## Memo: biaxial strain in the (0001) plane needed to reach a target in-plane stress for CrFe3O6 (R3)

This memo reports a search for the biaxial strain in the (0001) plane at which CrFe3O6 (R3) has an in-plane stress of -6.59 GPa, to within 0.70 GPa. All runs use PET-OMat-S in UPET 0.3.1. Only the following settings can be checked: -2, -1, +1 and +2 %.

The first run, at +2 %, gives 6.92 GPa. Current result: too high. It is known that more stretching needs more tensile stress. That points to -1 %, which gives -3.49 GPa. A straight line through the last two runs reaches the target at about -1.9 %. The nearest available setting is -2 %, which gives -6.99 GPa. This lies within tolerance of the target of -6.59 GPa, and the search ends after three runs.